The aim of this experiment is to find the strain along [100] under uniaxial stress at which Ba2SrTi3O9 (Pmm2) has a minimum direct gap of 2.426 eV, with a tolerance of 0.005 eV. The runs use PBE in Quantum ESPRESSO 7.5. Within this protocol, a run can be made at each of -1, -0.5, 0, +0.5 and +1 %, and at no setting outside this list.

Run 1 is made at 0 %. It gives 2.412 eV.

The result falls short of the target. With only one run the direction is unclear, so +1 % is tried as a second point and gives 2.363 eV.

A straight line through the last two runs reaches the target at about -0.29 %. The nearest available setting is -0.5 %, which gives 2.439 eV.

Settings -0.5 % and 0 % are adjacent, and their results enclose the target of 2.426 eV. Both miss it by more than the tolerance. The best available choice is -0.5 %, which gives 2.439 eV. A straight line between the two points crosses the target near -0.26 %.